To find which of 10 crystals of space group R-3m that contain iridium has a density of states near the Fermi level of 1.317 states/eV per atom, within 0.030 states/eV per atom, we run LDA calculations in VASP on one candidate at a time.

For guidance we use the mean atomic mass, which is known for all candidates:

| candidate | mean atomic mass (u) |
|---|---|
| PtIr | 194 |
| AlCu6Ir | 75 |
| IrRu | 147 |
| CoIr | 126 |
| AlIr | 110 |
| NiPt2IrSi2 | 116 |
| In2CuIrSn2 | 120 |
| NiIr | 125 |
| Hf2Al3Ir | 105 |
| RhIr | 148 |

In earlier results for crystals of space group R-3m that contain iridium, the density of states near the Fermi level mostly rises with the mean atomic mass, so a higher mean atomic mass points to a higher density of states near the Fermi level. This guides our choice.

First comes Hf2Al3Ir: 0.621 states/eV per atom. The result is below the target, so we move to a higher mean atomic mass. The crystal RhIr, at 148 u, gives 1.103 states/eV per atom. That is too low, so the next crystal should have a higher mean atomic mass: PtIr, with 194 u. It gives 1.304 states/eV per atom. That is close enough to the target of 1.317 states/eV per atom, so this crystal is the answer.